The question is which of 9 crystals of space group P3m1 reaches an effective hole mass of 0.98 mₑ, to within 0.03 mₑ. Each candidate is calculated in turn using WC in FLEUR. All structures used here had first been relaxed with PBEsol.

For each candidate, the band gap was already available from earlier calculations:

```
candidate  band gap (eV)
CaHfS3              1.10
BaHfS3              1.43
NaLiS2              1.10
Be5CdSe6            1.41
SrHfS3              1.26
ScAl3N4             2.99
AlBN2               4.09
CuAsS2              0.47
SiSnC2              0.96
```

The next candidate was chosen using a trend from earlier results for crystals of space group P3m1: a larger band gap mostly goes with a larger effective hole mass.

The first calculation, for SrHfS3, gives 0.64 mₑ.

Since the value is too low, the next candidate is ScAl3N4, with a larger band gap of 2.99 eV. Its result is 1.32 mₑ.

The result is above the target, so we choose a crystal with a smaller band gap, namely BaHfS3 (1.43 eV). It gives 0.86 mₑ.

The target was 0.98 mₑ. Judging by the results and the guiding rule, this requires a band gap from 1.43 eV to 2.99 eV. No candidate left to try has a value in this window, so the search stops. The nearest value found was 0.86 mₑ, for BaHfS3.